For H4CSN2 (Pnma), the lattice parameter a should come to 7.11 Å, within 0.04 Å, and the task is to find the pressure that does this. Calculations are made with HSE06+D3 in VASP. The setup allows runs at 0, 1.5, 3 and 4.5 GPa, with no settings in between or beyond these.

I start at 0 GPa, which gives 7.45 Å. So far the result is too high. It is known that pressure usually shortens the lattice parameters. That points to 3 GPa as the next setting, and it gives 6.86 Å.

The straight line through the two latest points crosses the target at roughly 1.7 GPa. At 1.5 GPa, the nearest setting, the value is 7.08 Å. This lies within the tolerance of the target, so the search ends here.